## Biaxial strain in the (0001) plane required for a given minimum direct gap of GaInS2 (P6_3mc)

The aim is to find the biaxial strain in the (0001) plane at which GaInS2 (P6_3mc) has a minimum direct gap of 2.37 eV, within 0.07 eV. The minimum direct gap is calculated with PBE0@PBE in GPAW. Structural relaxation was done in advance, with r2SCAN+D3(BJ). Only the settings -1.5, 0, +1.5 and +3 % are accessible to the calculations.

At 0 %, the first calculation yields 2.56 eV. Above target. To find the direction, the next run is made at -1.5 %, which gives 2.94 eV. The value moved away from the target, so the setting is changed the other way, to +3 %. Result: 1.87 eV. Fitting a straight line to the last two results puts the target near +0.9 %. The run is made at +1.5 %, the nearest available setting, and gives 2.21 eV. No available setting meets the target. The neighbouring settings 0 % and +1.5 % give results on either side of 2.37 eV, both outside the tolerance. Closest is +1.5 %, with 2.21 eV. Linear interpolation between the two places the target at about +0.8 %.

Below, the complete sequence of runs is given as a table, from first to last.

| strain (%) | minimum direct gap (eV) |
|---|---|
| 0 | 2.56 |
| -1.5 | 2.94 |
| 3 | 1.87 |
| 1.5 | 2.21 |